One candidate at a time, the band gap is calculated with LDA in GPAW 26.7.0 until one of 12 crystals that contain nitrogen gives 3.074 eV within 0.100 eV. Before these calculations, each structure was relaxed with PBE. Listed below, the mean atomic mass of every candidate, known beforehand.

```
candidate     structure  mean atomic mass (u)
Zr2HfVN4           Pmm2                  58.5
ScInN2           P4/mmm                  46.9
Al2GaBN4           Aem2                  23.8
K3NaCu4Mo4N8      I-4m2                  44.5
Si2GeN4           I-42d                  26.4
ScGa3In2N6           Pm                  47.3
V3Ga3N8             P-6                  33.9
Al2GaInN4          Pmm2                  36.8
HfSiGe3SnN8          Pm                  46.8
Si3Ge3N8            P-6                  29.6
ScInN2             P3m1                  46.9
YSc2N3             Immm                  36.8
```

Earlier results for crystals that contain nitrogen show that a higher mean atomic mass mostly goes with a smaller band gap. This guides the choice of the next candidate.

1. For ScGa3In2N6, calculated first, the result is 0.653 eV.
2. Being below the target, this result points to a crystal with a lower mean atomic mass. Si2GeN4, whose mean atomic mass is 26.4 u, gives 3.091 eV.

The target was 3.074 eV, and this crystal meets it. Search stopped after two runs.